**Tuning the mean nearest-neighbour distance of Hf5C2N3 (R-3m) by biaxial strain in the (0001) plane**

We searched for the biaxial strain in the (0001) plane that brought the mean nearest-neighbour distance of Hf5C2N3 (R-3m) to 2.2659 Å, to within 0.0030 Å, using PBE calculations in VASP 6.6.1. Only a fixed set of settings was available for the simulations: -2.4, -1.2, 0, +1.2 and +2.4 %.

The search began at 0 %, which gave 2.2765 Å. With the current value too high, the search drew on a basic fact: stretching a crystal usually moves its atoms apart. Following it, the next run was made at -1.2 % and gave 2.2640 Å.

With that, the target of 2.2659 Å was met, and the search stopped. Interpolating between the runs, exactly 2.2659 Å would have been reached at about -1.02 %.